We want the density of SiO2 (P6_322) to be 2.17 g/cm³, within 0.02 g/cm³. The question is which pressure gives this. Calculations with PBE in VASP 6.6.1 answer it. A calculation is possible at 0, 2, 4, 6 and 8 GPa, but at no other setting.

We start at 8 GPa. The result is 2.40 g/cm³. The value so far is too high. We know that pressure raises the density. So the next setting is 4 GPa, on the side this points to. It gives 2.26 g/cm³. By a linear estimate, the target is reached at about 1.4 GPa. We take 2 GPa, the nearest setting. The run gives 2.16 g/cm³. This is within the tolerance, so the search ends.